# Setting the density of W4Mo3 (Fmm2) by strain along [010] under uniaxial stress

At which strain along [010] under uniaxial stress does the density of W4Mo3 (Fmm2) reach 15.28 g/cm³, within 0.01 g/cm³? Calculations with PET-MAD-S 1.6 in UPET are used to find out. The available settings are limited to -2, -1, 0, +1 and +2 %.

We start at −2 %, which gives 15.41 g/cm³. The value so far is too high. Since stretching a crystal usually lowers its density, the next run uses −1 %, which gives 15.34 g/cm³. By a linear estimate from the last two points, the target sits at about −0.1 %. The run at 0 %, the closest available, gives 15.27 g/cm³. This result is within tolerance, and the search is done.